## Searching tellurium vacancies for a wanted defect formation energy

We want to find which of 11 tellurium vacancies has a defect formation energy of 1.908 eV, within 0.070 eV. We calculate the defect formation energy for one candidate at a time with PBE+D3(BJ) in GPAW. Earlier calculations give the maximum shift of a host atom of each candidate, as listed below.

```
candidate     crystal structure                                               defect  max. shift of a host atom (Å)
Hf2TeS3                    P3m1                         Te vacancy, cell of 23 atoms                            0.1
W3MoTe8                      Pm           Te vacancy (site 1 of 8), cell of 23 atoms                            0.3
GaTlGe2Te2                  R3m          Te vacancy (next to 3 Tl), cell of 23 atoms                            1.2
WTeS                      P-6m2                         Te vacancy, cell of 23 atoms                            0.2
Ga4TeSe3                   P3m1                         Te vacancy, cell of 31 atoms                            0.3
HfSiTe                   P4/nmm                         Te vacancy, cell of 23 atoms                            0.0
GaInTe2                   P-6m2          Te vacancy (next to 3 Ga), cell of 31 atoms                            0.9
GaInTeSe                   P3m1          Te vacancy (next to 3 Ga), cell of 31 atoms                            0.2
HfTiTe4                   P-3m1          Te vacancy (next to 3 Hf), cell of 23 atoms                            0.1
WMo3Te2Se3S3                 Pm  Te vacancy (next to 1 Mo and 2 W), cell of 23 atoms                            0.1
GaIn3Te2Se2                P3m1           Te vacancy (site 1 of 2), cell of 31 atoms                            0.4
```

Earlier results for tellurium vacancies show that those with a larger maximum shift of a host atom mostly have a lower defect formation energy. I use this to guide the choice.

Our first calculation treats the Te vacancy in Hf2TeS3 and gives a defect formation energy of 2.866 eV.

Since the last value is too high, the next candidate is the Te vacancy in GaIn3Te2Se2, with a larger maximum shift of a host atom of 0.4 Å. We obtain 1.635 eV.

This is below the target, so we pick a crystal with a smaller maximum shift of a host atom next: the Te vacancy in Ga4TeSe3, with a maximum shift of a host atom of 0.3 Å. It gives 1.946 eV.

The result falls within the tolerance, so this is the crystal the search is after.